### Setting the volume per atom of Zn2SeS (P-4m2) by varying the share of S replaced by Te

Using UPET with PET-OMAD-S+D3(BJ), runs at several settings were made to find the share of S replaced by Te at which the volume per atom of Zn2SeS (P-4m2) is 21.9 Å³, within 0.3 Å³. Only the settings 0, 33.3, 66.7 and 100 % were available for the runs.

At 0 %, the first calculation gives 20.1 Å³. A value below the target was obtained in the first run, which used a setting at one end of the range. The search is therefore continued on the one remaining side, with 66.7 %. The result is 22.8 Å³. A straight line through the last two runs reaches the target at about 44 %, so the next run was made at the nearest available setting, 33.3 %, which gives 21.4 Å³. Neither 33.3 % nor 66.7 % meets the tolerance, although the target of 21.9 Å³ lies between their results and the two settings are neighbours. The closest result is 21.4 Å³, from 33.3 %. Drawing a straight line between both results gives about 45 % for the target.